The task: find one of 12 crystals that contain potassium whose shear modulus is 11.24 GPa, within 0.70 GPa. We calculate candidates one by one with PET-OMAD-S in UPET.

For each candidate, earlier calculations provide the volume per atom. We list these values below.

```
candidate	structure	volume per atom (Å³)
K4TeSe	P4/mmm	40.31
KTaO3	cubic perovskite	12.66
KNa3F4	Pm-3m	14.53
KNaH2	P4/mmm	18.27
KNaSe	half-Heusler	31.70
KBrF4	I4/mcm	17.78
KNa3Cl4	Pm-3m	24.62
K5PS4Cl2	Amm2	30.01
K4IF3	Pm-3m	28.08
CsK2La3S6	C2/m	29.43
K2ICl	P4/mmm	37.44
KSnAs	P6_3mc	30.77
```

We draw on earlier results for crystals that contain potassium. In these, a larger volume per atom mostly means a lower shear modulus. That steers the choice.

Candidate one is KNa3F4. The calculation gives 25.43 GPa.

This is too high. So we pick a crystal with a larger volume per atom: KNaH2, with 18.27 Å³. It gives 13.10 GPa.

We need a lower value, so we move to a larger volume per atom. KNa3Cl4 has 24.62 Å³ and gives 13.13 GPa.

Against expectation, KNa3Cl4 takes us further from the target. Other factors besides the volume per atom matter. We keep searching. We need a lower value, so we move to a larger volume per atom. K4IF3 has 28.08 Å³ and gives 11.31 GPa.

So this crystal is the one we want. The search ends.